The question was which of 12 crystals that contain zirconium has a maximum zone-centre phonon frequency without LO shift of 420.6 cm⁻¹, within 20.0 cm⁻¹. The maximum zone-centre phonon frequency without LO shift was calculated with MACE-MPA-0 in MACE 0.3.16, for one candidate at a time.

The table below gives the volume per atom for each candidate, as obtained in earlier calculations.

| candidate | volume per atom (Å³) |
|---|---|
| ZrHfMo2O8 (C222) | 14.184 |
| Zr5Bi3As (P6_3/mcm) | 22.381 |
| ZrTa2NbSi8 (Amm2) | 15.209 |
| KLuZr2O6 (Pmm2) | 15.074 |
| CaZrCo4Si4 (C2/m) | 14.203 |
| CaZr3Pb2O9 (Amm2) | 15.101 |
| ZrNbPb2O6 (Pmm2) | 14.819 |
| Zr2V3W4Mo (Cmm2) | 16.446 |
| ZrSi5SnC5 (Cm) | 13.059 |
| Li2ZrMoO6 (R3) | 11.260 |
| Zr2NbCN2 (Pm) | 12.869 |
| ZrHf2TaO8 (Amm2) | 11.226 |

For crystals that contain zirconium, a larger volume per atom has been found in earlier results to go mostly with a lower maximum zone-centre phonon frequency without LO shift. The choice was guided by this.

A value of 766.1 cm⁻¹ was obtained for CaZr3Pb2O9, the first candidate.

To bring the result down, Zr5Bi3As was taken next, as its volume per atom of 22.381 Å³ is larger. It gave 222.2 cm⁻¹.

Too low, so the search moved to a smaller volume per atom, choosing Zr2V3W4Mo at 16.446 Å³. It gave 244.9 cm⁻¹.

Too low a result was obtained, and the next candidate, ZrTa2NbSi8, was picked for its smaller volume per atom of 15.209 Å³. Its result is 412.8 cm⁻¹.

This agrees with the target of 420.6 cm⁻¹ within the tolerance, and the search was concluded with this crystal. In total, four runs were made.